Reaching a target density in ScNbO4 (P-4m2) by varying the pressure

We want the pressure at which ScNbO4 (P-4m2) has a density of 5.524 g/cm³. A deviation of up to 0.010 g/cm³ is acceptable. The calculations use PBEsol in VASP. Only the settings 0, 3, 6 and 9 GPa are open to us.

The first run, at 0 GPa, gives 5.360 g/cm³.

At this point the value is too low. A known fact helps here: pressure raises the density. It points the search toward 6 GPa. The value for 6 GPa is 5.526 g/cm³.

At 6 GPa the result is 5.526 g/cm³, close enough to 5.524 g/cm³. We stop here, after two runs.